The question is which of 12 crystals that contain lutetium reaches a formation energy of -0.912 eV/atom, to within 0.100 eV/atom. Each candidate is calculated in turn using WC in SIESTA 5.4.2.

The candidates and their known mean atomic masses are listed in the table.

```
candidate      structure  mean atomic mass (u)
LuScV2O8           I-4m2                  37.5
LuAuSn      half-Heusler                 163.5
Cs2LiLuCl6          R-3m                  66.0
LuScBiSb             R3m                 137.7
LiLuF4            I4_1/a                  43.0
Rb2LiLuCl6          R-3m                  56.6
LaLuAl2O6           Imm2                  46.4
LuGaO3              C2/m                  58.5
LuScO3              C2/m                  53.6
Li2Lu        cubic Laves                  62.9
LuScO3            I4/mcm                  53.6
LuTaO4              C2/c                  70.0
```

The next candidate was chosen using a trend from earlier results for crystals that contain lutetium: a higher mean atomic mass mostly goes with a higher formation energy.

LiLuF4 is calculated first, with a result of -3.835 eV/atom. The result is below the target, so we choose a crystal with a higher mean atomic mass, namely LuAuSn (163.5 u). It gives -0.811 eV/atom. Too high, so a crystal with a lower mean atomic mass is tried: LuTaO4, at 70.0 u, which gives -3.478 eV/atom. Because this is too low, we move to a higher mean atomic mass and calculate LuScBiSb, whose mean atomic mass is 137.7 u. This gives -0.883 eV/atom. The result matches the target of -0.912 eV/atom within the tolerance, so this crystal is the one sought.